Calculations with r2SCAN in the unnamed code are used to find the share of N replaced by C that gives TaWN2 (Pmm2) a lattice parameter a of 2.8745 Å, with a tolerance of 0.0010 Å. Runs are available at 0, 4.17, 8.33 and 16.67 % and at no intermediate or further settings.

The run at 8.33 % is the first and gives 2.8721 Å.

The first value is under the target. To find which way to go, 16.67 % is tried next, which gives 2.8641 Å.

A straight line through the last two runs reaches the target at about 5.8 %. The nearest available setting is 4.17 %, which gives 2.8786 Å.

The target of 2.8745 Å lies between the results for 4.17 % and 8.33 %, which are neighbouring settings, but neither result is within the tolerance. The closest is 8.33 %, with 2.8721 Å. A straight line between the two results reaches the target at about 6.8 %.